For Ni2SiO4 (spinel), I searched for the biaxial strain in the (111) plane that gives a density of 5.18 g/cm³ within 0.02 g/cm³, using calculations with rigid-ion Morse in LAMMPS. I could only run the calculations at -2.4, -1.2, 0, +1.2 and +2.4 %.

I started at -2.4 % and got 5.42 g/cm³. Because stretching a crystal usually lowers its density, and my value was too high, I tried 0 % next and obtained 5.25 g/cm³. Using the last two runs for a linear estimate, I expected the target at roughly +1.0 %. At +1.2 %, the closest setting I had, the result was 5.17 g/cm³. The result is within the tolerance, which ended the search after three runs.